Which of 14 crystals of space group Imma has a maximum zone-centre phonon frequency without LO shift of 256.0 cm⁻¹, within 20.0 cm⁻¹? To answer this, SevenNet-0 calculations in SevenNet were run for one candidate at a time.

The candidates and their known mean atomic masses are listed below.

| candidate | mean atomic mass (u) |
|---|---|
| ZrHfMn | 108.2 |
| AlInO3 | 38.0 |
| HfMnCo | 97.5 |
| ScZnGaO4 | 34.9 |
| LiCuAg | 59.5 |
| ZnCdGeO4 | 44.9 |
| SrCuPt | 115.4 |
| ZnCdSiO4 | 38.6 |
| HfMnW | 139.1 |
| HfTaW | 181.1 |
| MoSnS4 | 57.1 |
| BaTi2SnO7 | 42.2 |
| ZnCdSnO4 | 51.5 |
| LiCuPt | 88.5 |

For crystals of space group Imma, earlier results indicated that the maximum zone-centre phonon frequency without LO shift was mostly lower when the mean atomic mass was higher. Candidates were picked on that basis. First, LiCuPt was calculated. Its maximum zone-centre phonon frequency without LO shift came out as 328.0 cm⁻¹. Too high. A higher mean atomic mass was sought, and HfMnCo, at 97.5 u, gave 237.5 cm⁻¹. This was the crystal sought, and the search for 256.0 cm⁻¹ ended after two runs.